Among 10 films that contain gallium, one with a minimum direct gap of 1.4 eV, within 0.1 eV, was to be found. Candidates were calculated one at a time with PBE in VASP 6.6.1. Listed below is the mean nearest-neighbour distance of each candidate, taken from earlier calculations.

```
candidate           crystal structure    film  mean nearest-neighbour distance (Å)
Al3Ga2InSb6(10-10)               P31m  20.0 Å                                2.695
Al2GaAs3(010)                    Imm2   6.1 Å                                2.472
GaCuSeS(010)                       Cc   3.9 Å                                2.265
GaAl3N4(010)                       Cm   6.3 Å                                1.839
NbGaO4(100)                      Cmmm   6.5 Å                                1.856
Ga5Sb2As2P(100)                  Imm2   4.2 Å                                2.444
Sc5GaN6(100)                     C2/m  20.3 Å                                2.202
Ga5Sb3As2(11-20)                  R3m   4.3 Å                                2.542
Ga2In3Sb4As(11-20)                R3m   9.0 Å                                2.694
AlGa2AsP2(11-20)                 P3m1   4.0 Å                                2.332
```

Earlier results for films that contain gallium show that those with a larger mean nearest-neighbour distance mostly have a smaller minimum direct gap, and this was used to guide the choice of candidates. The first calculation was done for AlGa2AsP2(11-20) and gave a minimum direct gap of 2.0 eV. The result exceeded the target, and Ga5Sb3As2(11-20), whose mean nearest-neighbour distance was 2.542 Å, was chosen for its larger mean nearest-neighbour distance. It gave 1.4 eV. With this value the target of 1.4 eV is reached within the tolerance, and this crystal was taken as the answer after two runs.